The aim is a lattice parameter a of 5.7732 Å (tolerance 0.0040 Å) for Li2V3MnO8 (R3m), to be reached by varying the pressure. Calculations use PBE in VASP. Only the settings 0, 2, 4 and 8 GPa are admissible for the calculations.

We start at 0 GPa and obtain 5.7950 Å. 2 GPa is chosen next because the value is too high and pressure usually shortens the lattice parameters. This run gives 5.7712 Å. The result is close enough to the target of 5.7732 Å, so no further runs are needed. An interpolation between runs gives about 1.83 GPa for exactly 5.7732 Å.